### How the biaxial strain in the (010) plane controls the density of Si2SnCO8 (C2)

Our question concerns Si2SnCO8 (C2): what biaxial strain in the (010) plane brings its density to 3.42 g/cm³, give or take 0.01 g/cm³? To find out, we run PBE calculations in VASP 6.6.1. The set of possible settings is fixed: runs can be made at -1.5, 0, +1.5 and +3 %, but not at any other value.

At -1.5 %, where we start, the calculation gives 3.50 g/cm³. Our current result is too high, and we know that stretching a crystal usually lowers its density. This tells us which side of the range to search, and the next run, with +1.5 %, gives 3.35 g/cm³. A straight line through the last two runs reaches the target at about +0.1 %. The nearest available setting is 0 %, and it gives 3.42 g/cm³. This result is within the tolerance, which completes the search.